Finding the biaxial strain in the (0001) plane that gives Al2In2AsP3 (R3m) the wanted density

We seek the biaxial strain in the (0001) plane at which Al2In2AsP3 (R3m) attains a density of 4.065 g/cm³ to within 0.009 g/cm³, determining it through GFN1-xTB calculations in tblite. Only the settings -3.6, -2.4, -1.2 and 0 % are accessible to the calculations, which restricts the comparison to these points.

At 0 %, the initial calculation yields 3.947 g/cm³. The result so far was too low, and since stretching a crystal usually lowers its density, the next run used -1.2 %, which gave 4.006 g/cm³.

Linear estimation from the two most recent results places the target near -2.4 %. The closest setting on offer is -2.4 %, where the result is 4.067 g/cm³. As this result falls within the tolerance around the target of 4.065 g/cm³, the search stopped at this point.